The aim is to find, among 12 crystals of space group C2/m, one with a formation energy of -1.980 eV/atom to within 0.100 eV/atom. Candidates are calculated one after another using LDA in SIESTA. Each candidate's mean nearest-neighbour distance, from earlier calculations, appears in the table below.

```
candidate	mean nearest-neighbour distance (Å)
Ta3NbC4	2.20
HfNb3O8	2.02
ZrHfN2	2.23
TaIr5	2.70
Na2LiRh3O6	2.09
NiCu7	2.46
Hf3CN2	2.24
NbW6	2.71
Sc5InN6	2.20
HfTi2MoC4	2.15
ZrHfS4	2.52
TiTaNbN3	2.13
```

Guided by earlier results for crystals of space group C2/m, in which a larger mean nearest-neighbour distance mostly came with a higher formation energy, the search picks its candidates accordingly.

As a starting point, Sc5InN6 is calculated, giving a formation energy of -2.166 eV/atom.

The value is below the target. Moving to a larger mean nearest-neighbour distance, the search turns to Hf3CN2 (2.24 Å), which gives -2.020 eV/atom.

This crystal is therefore the one sought, and the search ends.